**In2SeS (R3m): finding the number of layers that gives a chosen minimum direct gap**

For In2SeS (R3m), the minimum direct gap depends on the number of layers. Runs with rVV10 in the unnamed plane-wave code are used to find where it equals 0.68 eV, within 0.05 eV. The available runs are limited to 1, 2, 3 and 4 layers.

The first run, at 4 layers, gives 0.53 eV.

The opening run sat at one end of the range of settings. Its value is too low. This leaves only the settings on one side. The search continues with 2 layers, which yields 0.93 eV.

The target is enclosed by the runs at 2 layers and 4 layers. At 3 layers, inside that range, the value is 0.67 eV.

The tolerance is satisfied. The search therefore ends.